## Searching crystals of four elements for a chosen volume per atom

Which of 14 crystals of four elements has a volume per atom of 28.7 Å³, within 0.7 Å³? We calculate the volume per atom with PBE+D3(BJ) in the unnamed plane-wave code, one candidate at a time.

The table below lists the mean atomic mass of each candidate, which is already known.

| candidate | structure | mean atomic mass (u) |
|---|---|---|
| NaHf2HO5 | Cm | 51 |
| Sc2Bi2Te3Se3 | Cm | 113 |
| LaBiS2O | P4/nmm | 86 |
| TaNbSeO3 | P31m | 67 |
| Ge2SnSe3S3 | P31m | 66 |
| NbWSe2S2 | P3m1 | 83 |
| Re4Te3Se2S3 | Cm | 115 |
| TaMo2SnS8 | P-6m2 | 62 |
| W2MoSnS8 | Pmm2 | 70 |
| HfSn2Se2S4 | P3m1 | 78 |
| InBiTe2S | Cm | 122 |
| Mg2SiSnO6 | R3 | 29 |
| MgZnH4O4 | C2/m | 16 |
| WMoSe2S2 | P-6m2 | 84 |

Earlier results for crystals of four elements show that those with a higher mean atomic mass mostly have a larger volume per atom. We use this to guide the choice of the next candidate. The search starts with LaBiS2O, which gives 22.5 Å³. That is too low. Moving to a higher mean atomic mass, we take Re4Te3Se2S3, whose mean atomic mass is 115 u. Its result is 19.9 Å³. With Re4Te3Se2S3, the value moved away from the target. The rule of thumb does not hold here, which means the mean atomic mass is not all that counts. We continue. Since the result is below the target, we look for a higher mean atomic mass. InBiTe2S, at 122 u, gives 29.1 Å³. With a result this close to 28.7 Å³, this crystal is the answer, found after three runs.